Calculations in VASP 6.6.1 with PBEsol are used here. They should find the shear strain between [11-20] and [1-100] at which Li2MoGeO6 (R-3) reaches a mean nearest-neighbour distance of 1.9054 Å, within 0.0004 Å. Only a limited set of settings is available. It consists of 0, +1.5, +3 and +4.5 %.

The first run, at 0 %, gives 1.9072 Å. At the end of the range, the first run gave a value that is too high. That leaves settings on one side only. Next is +1.5 %, which gives 1.9052 Å. That is close enough to 1.9054 Å. The search stops after two runs. Interpolating between the runs, the value would be exactly 1.9054 Å near +1.35 %.